The aim was a volume per atom of 21.892 Å³ for Zn2CdS3 (P3m1), with a tolerance of 0.030 Å³, reached by varying the strain along [11-20] under uniaxial stress. All runs were done in Quantum ESPRESSO 7.5 at the PBE level. Runs were available for -3, -1.5, 0, +1.5 and +3 %, and only for these.

The first run, at +1.5 %, gave 22.149 Å³.

0 % was run next and gave 22.022 Å³. It lay on the side indicated by physics, since stretching a crystal usually gives it more volume and the value so far had been too high.

The straight line through the last two points crossed the target at about -1.5 %. At -1.5 %, the nearest setting, the result was 21.879 Å³.

The target was reached at -1.5 %, with 21.879 Å³. The search took three runs.